Among 13 crystals of space group R-3, a crystal with a band gap of 2.139 eV, within 0.200 eV, was sought. The band gap was calculated for one candidate at a time with HSE06 in VASP. All crystal structures were relaxed beforehand with PBEsol. The following table lists the known mean atomic mass of each candidate.

```json
[
  {"candidate": "La2MnNiO6", "mean atomic mass (u)": 48.74},
  {"candidate": "ZnSnBr6", "mean atomic mass (u)": 82.94},
  {"candidate": "CaCdC2O6", "mean atomic mass (u)": 27.25},
  {"candidate": "Ti3VS6", "mean atomic mass (u)": 38.69},
  {"candidate": "La2ScAlO6", "mean atomic mass (u)": 44.58},
  {"candidate": "Na2MgC2O6", "mean atomic mass (u)": 17.30},
  {"candidate": "Li2VSbO6", "mean atomic mass (u)": 28.26},
  {"candidate": "Na8HfO6", "mean atomic mass (u)": 30.56},
  {"candidate": "TlAgGe2O6", "mean atomic mass (u)": 55.35},
  {"candidate": "Y2AlGaO6", "mean atomic mass (u)": 37.05},
  {"candidate": "LiNbCl6", "mean atomic mass (u)": 39.07},
  {"candidate": "IClO", "mean atomic mass (u)": 59.45},
  {"candidate": "Sr2ScBiO6", "mean atomic mass (u)": 52.52}
]
```

For crystals of space group R-3, earlier results indicate that the band gap tends to be smaller when the mean atomic mass is higher. This was used to select the next candidate.

First, Li2VSbO6 was calculated. The result is 2.908 eV. The result is too high. The next candidate, Y2AlGaO6, has a higher mean atomic mass (37.05 u) and gives 6.727 eV. Against the rule of thumb, Y2AlGaO6 lies further from the target. Other factors than the mean atomic mass evidently matter. The search continues. Since the value exceeds the target, ZnSnBr6 was taken next because of its higher mean atomic mass of 82.94 u. The result is 1.792 eV. Too low. Moving to a lower mean atomic mass, the next candidate is IClO (59.45 u), which yields 2.159 eV. This crystal meets the criterion, and the search stops here.